Which of the crystals that contain tellurium has the wanted density

Here's a search through 10 crystals that contain tellurium for a density of 8.50 g/cm³ (tolerance 0.20 g/cm³). Each density is a BLYP+D3(BJ) calculation in VASP 6.6.1, done one candidate at a time. Here are the candidates with their known mean atomic mass:

```
candidate    structure  mean atomic mass (u)
MgTe          wurtzite                    76
ScTe          P6_3/mmc                    86
SnTe         rock salt                   123
SnTe         CsCl type                   123
CdTe       zinc blende                   120
HgTe             I-4m2                   164
MoTe2         P6_3/mmc                   117
BiTe              R-3m                   168
SnTe       zinc blende                   123
Cu2Te           P6/mmm                    85
```

The earlier results for crystals that contain tellurium point to a trend: a higher mean atomic mass mostly goes along with a higher density. That's what guides the choice here. I started with MgTe, which gives 3.92 g/cm³. Since the result is below the target, I picked a crystal with a higher mean atomic mass, BiTe with 168 u, and got 8.54 g/cm³. This one meets the target of 8.50 g/cm³, so the search ends here after two runs.